Among 11 crystals that contain indium, we seek one whose maximum zone-centre phonon frequency without LO shift equals 301.3 cm⁻¹ within 10.0 cm⁻¹, evaluating the candidates one after another with PET-MAD-S 1.6 in UPET. The bulk modulus of each candidate is known from earlier calculations and is listed in the following table.

| candidate | bulk modulus (GPa) |
|---|---|
| GaIn3BiP3 (Pmm2) | 57.46 |
| GaIn7As4P4 (Pmm2) | 61.03 |
| AlInCu2SeS3 (P1) | 71.04 |
| In3As2P (Imm2) | 58.56 |
| In5As2P3 (R3m) | 61.14 |
| In3BAs2P2 (Cm) | 69.60 |
| In4Sb2AsP (R3m) | 50.01 |
| Y6ScInN8 (C2/m) | 155.59 |
| Al3In3Sb4As2 (P3m1) | 50.28 |
| Sc6InN7 (R-3m) | 198.47 |
| InBSbP (Pmm2) | 67.20 |

Since earlier results for crystals that contain indium show a higher bulk modulus mostly accompanying a higher maximum zone-centre phonon frequency without LO shift, the search among them relied on this tendency.

The first candidate is GaIn3BiP3, whose maximum zone-centre phonon frequency without LO shift comes out as 329.2 cm⁻¹.

This is too high, so a crystal with a lower bulk modulus comes next: In4Sb2AsP, whose bulk modulus is 50.01 GPa. It gives 301.7 cm⁻¹.

That places it within the tolerance, and the search concludes after two runs.